**The mean nearest-neighbour distance of crystals that contain gallium and the choice of one crystal to match a target**

The target was a mean nearest-neighbour distance of 2.19 Å, with a tolerance of 0.02 Å, and the candidates were 15 crystals that contain gallium. Each run used MACE-MPA-0 in MACE and covered a single candidate. The mean atomic mass of each candidate was already known and was listed in the table below.

| candidate | structure | mean atomic mass (u) |
|---|---|---|
| YGaCu2O4 | P-3m1 | 43.7 |
| LuGaO3 | cubic perovskite | 58.5 |
| Sc5GaN6 | P-3m1 | 31.5 |
| Al5Ga5As2C6 | P3m1 | 39.2 |
| Nb3Ga2Fe3C2 | P-4m2 | 61.0 |
| GaIn3P4 | R3m | 67.3 |
| Ga2CuO4 | spinel | 38.1 |
| Al2GaAs3 | Imm2 | 58.1 |
| YAl6GaN8 | C2/m | 27.0 |
| Mn3GaCo4 | P4/mmm | 58.8 |
| Ga3InN4 | P-6m2 | 47.5 |
| CaAl2Ga2 | Imm2 | 46.7 |
| GaCo2Re | Heusler | 93.4 |
| AlGaB2N4 | Cm | 21.8 |
| Al2Ga2SbP3 | Pm | 51.0 |

The choice was guided by earlier results for crystals that contain gallium: among them, a higher mean atomic mass mostly came with a larger mean nearest-neighbour distance. The search started with YGaCu2O4. Its mean nearest-neighbour distance was 1.93 Å. Since the value was below the target, the search moved to a higher mean atomic mass with Nb3Ga2Fe3C2, at 61.0 u, which gave 2.15 Å. Drawing a straight line through the last two results, we estimated that the target lay at a mean atomic mass of about 64.1 u. The closest remaining candidate was GaIn3P4 (67.3 u), which gave 2.51 Å. After three runs, the search was stopped. The results gathered and the guiding rule placed the mean atomic mass of the wanted crystal between 61.0 u and 67.3 u, but no remaining candidate had a value there. Of the crystals computed, Nb3Ga2Fe3C2 came closest, with 2.15 Å.